Selection of a crystal by maximum gap near the Fermi level from point defects in crystals that contain sodium

Which of 12 point defects in crystals that contain sodium has a maximum gap near the Fermi level of 2.5 eV within 0.2 eV is determined by PBE calculations in SIESTA 5.4.2, one candidate at a time. Earlier calculations give the distance to the site's neighbours of each candidate, listed below.

```
candidate,crystal structure,defect,mean distance to neighbours (Å)
NaLuS2,R-3m,"Bi-doped, cell of 28 atoms",2.8340
NaLaMg4Bi4,P2/m,6.25% Te,3.1978
RbNaH2,P4/mmm,"Cs-doped, cell of 32 atoms",2.9074
NaHF2,R-3m,"Ca-doped, cell of 32 atoms",2.3095
NaF,rock salt,"Ba-doped, cell of 32 atoms",2.5590
Na2Ag2TeSe,P4mm,"Br-doped, cell of 24 atoms",3.2391
RbNaH2O2,Pm,"Ag-doped, cell of 36 atoms",2.2334
Na2Te,Pnma,"As-doped, cell of 24 atoms",3.1836
NaYF4,R-3m,25% O,2.6177
Na3ClO,Pm-3m,25% P,2.5980
NaLiCl2O8,Amm2,"Se-doped, cell of 24 atoms",1.7095
NaAgH2O2,P2_12_12,"Hg-doped, cell of 36 atoms",2.4724
```

The choice is guided by earlier results for point defects in crystals that contain sodium: where the distance to the site's neighbours is larger, the maximum gap near the Fermi level is mostly smaller.

1. The maximum gap near the Fermi level of Br-doped Na2Ag2TeSe, the first candidate, comes out as 0.3 eV.
2. Too low, so we move to a smaller distance to the site's neighbours: Bi-doped NaLuS2, with 2.8340 Å, gives 2.5 eV.

The result meets the target of 2.5 eV within tolerance, and the search ends with this crystal after two runs.